**Screening crystals of space group Immm that contain carbon by density of states near the Fermi level**

For 9 crystals of space group Immm that contain carbon, r2SCAN calculations in VASP determine the density of states near the Fermi level one crystal at a time until one matches 0.321 states/eV per atom within 0.006 states/eV per atom. Earlier calculations supply these values of the volume per atom for the candidates:

```
candidate	volume per atom (Å³)
Ta2VC3	10.529
Ta2NbC3	11.184
TaNb2C3	11.216
NbV3SiC3	11.038
ZrTa2C3	11.697
HfTi2CN2	10.507
Ta2GeC	15.120
TiTa2C3	10.844
HfTa2C3	11.509
```

For crystals of space group Immm that contain carbon, earlier results link a larger volume per atom to a lower density of states near the Fermi level in most cases, and the choice of the next candidate follows this trend.

1. The search begins with NbV3SiC3, which gives 0.671 states/eV per atom.
2. To bring the value down, the next candidate is Ta2GeC, with a larger volume per atom of 15.120 Å³. It gives 0.245 states/eV per atom.
3. The result falls short of the target. We pick ZrTa2C3, with a smaller volume per atom of 11.697 Å³, and obtain 0.276 states/eV per atom.
4. Too low, so we choose TaNb2C3, whose volume per atom is smaller at 11.216 Å³. Its result is 0.319 states/eV per atom.

This is the crystal the search looks for, so the search stops.